### Which of the crystals of space group R-3m has the elastic constant C13 we are after?

This example shows how to search 12 crystals of space group R-3m for an elastic constant C13 of 40.8 GPa, to within 5.0 GPa, by calculating the elastic constant C13 of one candidate at a time with PET-OMat-S in UPET 0.3.1.

Earlier calculations give the mean nearest-neighbour distance for every candidate, as shown here.

```
candidate    mean nearest-neighbour distance (Å)
MgAl4                                      2.846
Nb2AgRu3                                   2.704
CoPd2RuSi8                                 2.394
NaAgCl2                                    2.820
La2BiSb                                    3.291
CoCu3                                      2.521
Cs4NbBiCl12                                2.775
HgPb3Se4                                   3.039
LaY                                        3.624
Mo2SiC                                     2.265
NiPdGe4                                    2.513
Sn5Te3Se2                                  3.116
```

We can use earlier results for crystals of space group R-3m here: those with a larger mean nearest-neighbour distance mostly have a lower elastic constant C13, so this guides the choice.

1. We begin with Sn5Te3Se2, which gives an elastic constant C13 of 33.7 GPa.
2. Too low. Following the rule of thumb, we move to a smaller mean nearest-neighbour distance and try HgPb3Se4 (3.039 Å), which gives 37.7 GPa.

The result is near enough to 40.8 GPa, and this crystal is the one we wanted.